We search 11 crystals of space group Pm for a minimum direct gap of 1.498 eV within 0.100 eV, running HSE06@PBE in GPAW on one candidate after another. These calculations use structures previously relaxed with PBE. The mean atomic mass is known beforehand for each candidate:

```json
[
  {"candidate": "HfSi2N4", "mean atomic mass (u)": 41.53},
  {"candidate": "BeCd2HgSe4", "mean atomic mass (u)": 93.79},
  {"candidate": "SiGePbN4", "mean atomic mass (u)": 51.99},
  {"candidate": "AlGaIn2P4", "mean atomic mass (u)": 56.28},
  {"candidate": "MgZn3SeS3", "mean atomic mass (u)": 49.45},
  {"candidate": "HfSi5N8", "mean atomic mass (u)": 30.78},
  {"candidate": "KLiTe2H2", "mean atomic mass (u)": 50.54},
  {"candidate": "BeCd2HgTe4", "mean atomic mass (u)": 118.10},
  {"candidate": "Al2In4AsP5", "mean atomic mass (u)": 61.92},
  {"candidate": "Mg3PbTe2Se2", "mean atomic mass (u)": 86.66},
  {"candidate": "YGa3N4", "mean atomic mass (u)": 44.26}
]
```

Within crystals of space group Pm, a higher mean atomic mass mostly means a smaller minimum direct gap, as earlier results show. This trend steers the selection. Starting with AlGaIn2P4, we obtain 1.665 eV. That is too high, so the next candidate has a higher mean atomic mass: Al2In4AsP5, at 61.92 u. It gives 1.485 eV. That result matches the target within the tolerance, and this crystal is the one the search looks for.